This section determines the biaxial strain in the (010) plane at which TaWSi4 (C2/m) has a density of 9.088 g/cm³, within 0.020 g/cm³, using PBE in VASP. Runs are restricted to -1.2, 0, +1.2 and +2.4 %, and no intermediate settings can be computed.

At 0 %, the first run gives 9.298 g/cm³. Because stretching a crystal usually lowers its density, a value that is too high calls for a move toward +2.4 %. The run there gives 9.045 g/cm³. At +1.2 %, between 0 % and +2.4 %, where the target is bracketed, the value is 9.164 g/cm³. Although 9.088 g/cm³ lies between the results for +1.2 % and +2.4 %, two neighbouring settings, neither is within the tolerance, and the search stops without a match. The nearer is +2.4 %, giving 9.045 g/cm³. Linear interpolation between them reaches the target at about +2.0 %.